Which of 10 crystals of space group P3m1 has a band gap of 1.91 eV, within 0.10 eV? The band gap is calculated for one candidate at a time, with mBJ in VASP. Relaxation of the structures was done earlier, with PBEsol. The mean atomic mass is known for all candidates. It is listed below.

```
candidate  mean atomic mass (u)
Al2GaAsP2                    43
LiGaS2                       35
AlIn3Sb4                    107
MgZn2S3                      42
YInO3                        50
Al5InN6                      28
Al3SbAsP                     51
Hg2TeS                      140
Y3GaN4                       49
YScGaN3                      41
```

For crystals of space group P3m1, earlier results link the mean atomic mass and the band gap. A higher mean atomic mass mostly means a smaller band gap. The choice of candidates follows this rule.

1. For YScGaN3, the first candidate, the calculated band gap is 1.73 eV.
2. This is under the target. Next is LiGaS2, with a lower mean atomic mass of 35 u. The result is 1.93 eV.

This matches the target of 1.91 eV. The search stops with this crystal.